At which strain along [110] under uniaxial stress does LaAlO3 (cubic perovskite) attain a transverse strain of 0.7 % (tolerance 0.1 %)? This is addressed with PBE+D3 calculations performed in SIESTA. Calculations are available only at the following settings: -3, -1.5, +1.5 and +3 %.

At +3 %, the initial calculation yields -0.5 %. The current value is too low. Since a crystal that is stretched in one direction usually shrinks across it, the next run uses -1.5 % and gives 0.3 %. The linear estimate is -3.7 %. The nearest setting, -3 %, is calculated next and gives 0.7 %. As this is within tolerance of the target value, no further runs are needed.

The following table gives each run described above, in the order in which it was made.

```
strain (%)  transverse strain (%)
3                            -0.5
-1.5                          0.3
-3                            0.7
```